We now ask at which pressure the density of W3Se4O5 (Amm2) reaches 6.13 g/cm³, to within 0.02 g/cm³, and we answer this with calculations using rev-vdW-DF2 in VASP 6.6.1. The calculations, however, can be carried out only at 0, 0.5, 1, 1.5 and 2 GPa, so any answer has to come from among these settings.

The search opens with a run at 0 GPa, which gives 5.86 g/cm³. So far the result is too low. Physics tells us that pressure raises the density, and following that hint we move to 0.5 GPa, where the value comes out at 5.95 g/cm³.

If we draw a straight line through the last two results, it meets the target at roughly 1.50 GPa. We therefore run at 1.5 GPa, the closest setting available, and obtain 6.12 g/cm³. The run at 1.5 GPa gives 6.12 g/cm³, which meets the target, so we stop here after three runs.